Which of 8 crystals that contain scandium has a band gap of 1.31 eV, within 0.04 eV? Candidates are calculated one at a time, using r2SCAN in VASP. Earlier calculations supply the volume per atom for each candidate. The table below gives them.

| candidate | structure | volume per atom (Å³) |
|---|---|---|
| Sc2Al2InN5 | Imm2 | 10.48 |
| Lu2ScNbO7 | Cm | 15.30 |
| Sc4GeSnTe8 | C222 | 30.19 |
| YScGa2N4 | R-3m | 11.19 |
| Sc2O3 | P4_2/mcm | 13.19 |
| ScInN2 | P-3m1 | 12.07 |
| Sc3AlGa4As8 | Pm | 25.06 |
| ScInAg2S4 | P2/m | 23.19 |

Earlier results for crystals that contain scandium show a trend. Those with a larger volume per atom mostly have a smaller band gap. This guides the choice.

1. The first candidate is Lu2ScNbO7. Its band gap comes out at 4.50 eV.
2. The result is too high. Next is Sc4GeSnTe8, with a larger volume per atom (30.19 Å³). It gives 0.46 eV.
3. Linear estimate for the volume per atom: about 27.06 Å³. Nearest remaining candidate: Sc3AlGa4As8, at 25.06 Å³. Result: 1.10 eV.
4. By a linear estimate, the target lies near a volume per atom of 23.38 Å³. The next candidate is ScInAg2S4 (23.19 Å³), the closest left. It gives 1.33 eV.

This crystal meets the target of 1.31 eV. The search stops.